Selecting from crystals that contain selenium by density

The target is a density of 5.51 g/cm³ within 0.20 g/cm³. Candidates are 10 crystals that contain selenium, calculated successively with PET-MAD-S 1.6 in UPET 0.3.1.

The mean atomic mass, already known, is listed for each candidate:

| candidate | structure | mean atomic mass (u) |
|---|---|---|
| Cs2TiCu2Se4 | P4_2/mcm | 84.1 |
| K2SeBr6 | Fm-3m | 70.7 |
| Hg2SeS | Pmc2_1 | 128.1 |
| GeSn3Se4 | R3m | 93.1 |
| TiAg4Se2S2 | Fmm2 | 77.9 |
| HgSn5Se6 | C2/m | 105.7 |
| Mg10TeSe8S | Cm | 51.7 |
| ZnHg3SeS3 | Pm | 105.3 |
| Bi2SeO2 | I4/mmm | 105.8 |
| WSe3 | ReO3 type | 105.2 |

For crystals that contain selenium, earlier results link a higher mean atomic mass mostly to a higher density. This guides the selection.

For Hg2SeS, the first candidate, the density is 7.61 g/cm³.

The value is too high. WSe3, with a lower mean atomic mass (105.2 u), gives 5.98 g/cm³.

Joining the last two results by a straight line gives a mean atomic mass of about 98.6 u for the target. GeSn3Se4, with 93.1 u, is nearest and gives 5.44 g/cm³.

The search stops here: this is the crystal sought.